The biaxial strain in the (010) plane that gives YAl2GaN4 (Cmmm) a chosen band gap

Here, RPBE calculations in SIESTA locate the biaxial strain in the (010) plane that gives YAl2GaN4 (Cmmm) a band gap of 1.78 eV to within 0.02 eV. The crystal structures come from an earlier relaxation with a different method, PBE. Runs are possible at 0, +1.5, +3 and +4.5 % only.

At +3 %, the first calculation gives 1.62 eV.

This is below the target. One run does not show which way to move, so a second run follows at +1.5 %. It gives 1.77 eV. This meets the target of 1.78 eV within the tolerance, so no further run follows.